**Finding a chosen longitudinal speed of sound among crystals of space group Cm**

The aim is to find, among 11 crystals of space group Cm, a crystal whose longitudinal speed of sound is 6.21 km/s, to within 0.08 km/s. Candidates are calculated one after the other using PET-MAD-S 1.6 in UPET 0.3.1.

From earlier calculations, the candidates have the following values of mean nearest-neighbour distance.

| candidate | mean nearest-neighbour distance (Å) |
|---|---|
| Ta5NbN6 | 2.08 |
| Si5Ge4SnC2 | 2.13 |
| Al4InSb2As3 | 2.52 |
| Al4SbAsP2 | 2.43 |
| Zn4CdSeS4 | 2.36 |
| YAl3In4N8 | 2.00 |
| Cu5TeS4 | 2.26 |
| Al5In2AsP6 | 2.40 |
| In8AsP7 | 2.56 |
| Si9Ge5 | 2.37 |
| Mg3Zn3Se5S | 2.45 |

In earlier results for crystals of space group Cm, the ones with a larger mean nearest-neighbour distance mostly had a lower longitudinal speed of sound. This serves as a guide for the search.

The first candidate is In8AsP7, and its longitudinal speed of sound comes out as 4.60 km/s. To bring the value up, a crystal with a smaller mean nearest-neighbour distance is needed. Cu5TeS4, with a mean nearest-neighbour distance of 2.26 Å, gives 4.63 km/s. Since the result is below the target, a crystal with a smaller mean nearest-neighbour distance comes next. Ta5NbN6, at 2.08 Å, gives 6.19 km/s. Ta5NbN6 meets the target with 6.19 km/s, after three runs in all.